Goal: among 14 crystals of space group I-4m2, find one with a maximum zone-centre phonon frequency without LO shift of 382.55 cm⁻¹ (tolerance 30.00 cm⁻¹). Each candidate is calculated separately in GPAW 26.7.0 at the PBEsol level.

Each candidate already has a calculated bulk modulus. These are:

| candidate | bulk modulus (GPa) |
|---|---|
| Si2SnC3 | 191.07 |
| YTaSi2O8 | 215.85 |
| KMnCuS2 | 39.64 |
| KLiMgTe2 | 20.07 |
| KLiZnTe2 | 23.66 |
| ScTaSi2O8 | 230.73 |
| Zn3TeSe2 | 59.91 |
| Ga2InSb3 | 48.53 |
| Si2Ge3Sn | 70.59 |
| LuCoCuP2 | 160.86 |
| Si4GeSn | 77.88 |
| Si2Ge | 85.78 |
| AlB2AsP2 | 123.89 |
| AlGa2Bi3 | 43.08 |

Earlier results for crystals of space group I-4m2 show that those with a higher bulk modulus mostly have a higher maximum zone-centre phonon frequency without LO shift. This guides the choice.

For KMnCuS2, taken first, the maximum zone-centre phonon frequency without LO shift is 285.45 cm⁻¹. To bring the value up, Zn3TeSe2 is chosen (bulk modulus 59.91 GPa, higher). Result: 218.93 cm⁻¹. The rule of thumb fails for Zn3TeSe2: its result lies further off. The bulk modulus is only a rough guide. To bring the value up, Si2Ge is chosen (bulk modulus 85.78 GPa, higher). Result: 477.87 cm⁻¹. A straight line through the last two results puts the target at a bulk modulus of about 76.26 GPa. Nearest among those left is Si4GeSn (77.88 GPa), which gives 462.01 cm⁻¹. Since the value is too high, a crystal with a lower bulk modulus is chosen next. This is Si2Ge3Sn, with 70.59 GPa, and it gives 386.36 cm⁻¹. It meets the target of 382.55 cm⁻¹. This is the crystal sought.